This section determines the biaxial strain in the (001) plane required for ZnS (zinc blende) to reach a band gap of 1.79 eV within 0.01 eV. All runs were performed in Quantum ESPRESSO 7.5 at the PBE level. The runs are restricted to the settings -1.5, 0, +1.5 and +3 %.

The first setting tested was 0 %, giving 2.03 eV.

As the result lies above the target and the trend is not yet known, a second point was calculated at +3 %, with the result 1.79 eV.

This lies within the tolerance, and the search was completed.